## Finding the pressure that gives Ga5AsP4 (R3m) the wanted mean nearest-neighbour distance

The question was at which pressure the mean nearest-neighbour distance of Ga5AsP4 (R3m) comes to 2.3575 Å, within 0.0009 Å. I answered it by calculations with MACE-MPA-0+D3(BJ) in MACE. Please keep in mind that the runs are restricted to 0, 0.5, 1 and 2 GPa.

A first run at 0 GPa gave a value of 2.3667 Å. It is known that pressure usually brings the atoms closer together. As the value was too high, the next run used 1 GPa, and the result was 2.3574 Å. With this result the target is met within the tolerance, after two runs.